# A search of single layers that contain sulfur for a given minimum direct gap

The question to be answered is which of 11 single layers that contain sulfur has a minimum direct gap of 1.563 eV, within 0.040 eV. The minimum direct gap is calculated for one candidate at a time with PBEsol in VASP 6.6.1. For each candidate, the mean nearest-neighbour distance has been calculated previously. These values are collected in the table.

| candidate | mean nearest-neighbour distance (Å) |
|---|---|
| WMoSe3S | 2.46 |
| W2TeS3 | 2.45 |
| GeSnS2 | 2.46 |
| Ge2Bi2S5 | 2.70 |
| Bi2Te2S | 3.00 |
| AlS | 2.31 |
| W3SeS5 | 2.41 |
| Bi3SbS6 | 2.71 |
| InBi3Te4SeS | 2.90 |
| HfSnS4 | 2.54 |
| GaIn2Sb3S9 | 2.57 |

Earlier results for single layers that contain sulfur show that those with a larger mean nearest-neighbour distance mostly have a smaller minimum direct gap. This is used to guide the choice of the next candidate.

The first candidate is GaIn2Sb3S9, and its minimum direct gap is found to be 1.231 eV.

Since the result falls short of the target, the next candidate should have a smaller mean nearest-neighbour distance. W2TeS3 is chosen (2.45 Å), and 1.640 eV is obtained.

The value lies above the target. A candidate with a larger mean nearest-neighbour distance is therefore needed, and WMoSe3S, with 2.46 Å, is calculated, giving 1.552 eV.

This result is within the tolerance of the target, so the search among the crystals is complete.